The question is which of 12 crystals that contain lithium has a band gap of 2.888 eV, within 0.100 eV. I calculate the band gap for one candidate at a time with PBE in CP2K.

For every candidate I already have the mean atomic mass:

| candidate | structure | mean atomic mass (u) |
|---|---|---|
| LiNbWO6 | R3 | 42.2 |
| LiCd2P2 | I4/mmm | 58.7 |
| NaLi3O2 | Pn-3m | 12.6 |
| LiAg2Pb | Heusler | 107.5 |
| Li2NbSbO6 | Amm2 | 32.5 |
| LiGaS2 | R3m | 35.2 |
| LiScF4 | R-3m | 21.3 |
| BaLiH3 | cubic perovskite | 29.5 |
| LiHg2Si2 | P4/mbm | 92.9 |
| Li3N | P6/mmm | 8.7 |
| LiVS3 | R3c | 30.8 |
| CsLiCoF4 | P4/mmm | 39.3 |

Among crystals that contain lithium, a higher mean atomic mass has mostly gone with a smaller band gap in earlier results. I let this guide my choice.

My first calculation is for LiCd2P2. It gives 0.000 eV.

Since the result falls short of the target, I choose NaLi3O2, with a lower mean atomic mass of 12.6 u. It yields 3.570 eV.

Drawing a straight line through the last two results gives a mean atomic mass of about 21.4 u for the target. Of those left, LiScF4 is closest, at 21.3 u. The result is 5.893 eV.

The result for LiScF4 moved away from the target, against the rule of thumb. The mean atomic mass is clearly not all that counts. I continue the search. With the result above the target, I go to a higher mean atomic mass and calculate LiNbWO6 (42.2 u). It gives 2.868 eV.

This crystal is the one I was looking for, so the search ends here.